**Volume per atom of WSiC2 (P3m1) as a function of biaxial strain in the (0001) plane**

The runs below seek the biaxial strain in the (0001) plane at which WSiC2 (P3m1) has a volume per atom of 11.68 Å³, within 0.02 Å³. All of them were carried out with PBEsol in VASP. Runs can be carried out at 0, +0.75, +1.5 and +2.25 % and at no other settings.

Starting at 0 %, the value obtained is 11.55 Å³.

The result up to here was too low. Given that stretching a crystal usually gives it more volume, the appropriate next setting was +1.5 %, and it gave 11.81 Å³.

A straight line through the last two runs reaches the target at about +0.75 %. The nearest available setting is +0.75 %, and the run there gives 11.68 Å³.

This is within the tolerance of the target, so the search ended here after three runs.